The search covers 9 crystals of space group P-31m. Its aim is a longitudinal speed of sound of 3.52 km/s, within 0.08 km/s. Each step is one calculation with MACE-MPA-0 in MACE 0.3.16. Earlier calculations provide the volume per atom for all candidates. The table gives them.

| candidate | volume per atom (Å³) |
|---|---|
| Mo2N | 12.399 |
| Cr2N | 9.347 |
| W2N | 12.544 |
| NiAuSn2 | 20.700 |
| CaRu2O6 | 13.275 |
| ScGa2In3Cu6O12 | 13.184 |
| Ni2Rh7 | 13.627 |
| LaCrTeO6 | 14.457 |
| SnSb2O6 | 14.861 |

For crystals of space group P-31m, the volume per atom and the longitudinal speed of sound tend to move in opposite directions. A larger volume per atom usually means a lower longitudinal speed of sound. The search uses this pattern.

1. For ScGa2In3Cu6O12, the first candidate, the longitudinal speed of sound is 5.69 km/s.
2. The value is too high. The search moves to a larger volume per atom. For NiAuSn2, with 20.700 Å³, the result is 3.56 km/s.

This crystal is the one that was looked for.